### Tuning the density of Si3GeSnC3 (P3m1) by varying the pressure

Runs with r2SCAN+rVV10 in VASP 6.6.1 are to find the pressure at which the density of Si3GeSnC3 (P3m1) is 4.82 g/cm³, within 0.01 g/cm³. Choice of setting is restricted to 0, 1.5, 3, 4.5 and 6 GPa.

Beginning at 0 GPa: 4.61 g/cm³.

Pressure raises the density. With the value too low, this points to 3 GPa, which gives 4.76 g/cm³.

The last two points, joined by a straight line, give about 4.2 GPa. Closest available is 4.5 GPa, giving 4.82 g/cm³.

This is within tolerance, and the search ends after three runs.